Among 11 films with (010) faces, a crystal is sought whose ionisation energy lies within 0.1 eV of 8.7 eV. The ionisation energy is obtained candidate by candidate from PBEsol calculations in Quantum ESPRESSO 7.5. The geometries were not relaxed in the present calculations. They had been relaxed earlier with PBE. Earlier calculations provide the band gap for every candidate, as set out in the following table.

| candidate | crystal structure | film | band gap (eV) |
|---|---|---|---|
| SiGeO4(010) | P2_1/c | 4.4 Å | 3.0 |
| PbCO3(010) | Pnma | 10.5 Å | 3.4 |
| ZrGeO4(010) | Cmmm | 16.9 Å | 0.9 |
| Zr2SnO6(010) | – | 8 Å, Sn at the surface | 1.7 |
| Ge2TeS(010) | Cm | 16.1 Å | 0.8 |
| Ga3SbP2(010) | Imm2 | 12.2 Å | 0.4 |
| TiSiO4(010) | Cmmm | 9.5 Å | 0.6 |
| LiNO2(010) | Imm2 | 12.9 Å | 1.9 |
| ZnHg2Te3(010) | Imm2 | 20.6 Å | 0.2 |
| MgSiAs2(010) | Pna2_1 | 12.6 Å | 1.3 |
| Cd3Te2Se(010) | Imm2 | 20.6 Å | 0.8 |

For films with (010) faces, a larger band gap has mostly been accompanied by a higher ionisation energy in earlier results. This relation is used to direct the search.

1. The search started from MgSiAs2(010), for which the calculated ionisation energy is 5.3 eV.
2. Because the result is too low, a candidate with a larger band gap followed, namely SiGeO4(010) with 3.0 eV. The calculated value is 8.7 eV.

As this agrees with the target of 8.7 eV, the crystal in question is the one sought, found after two runs.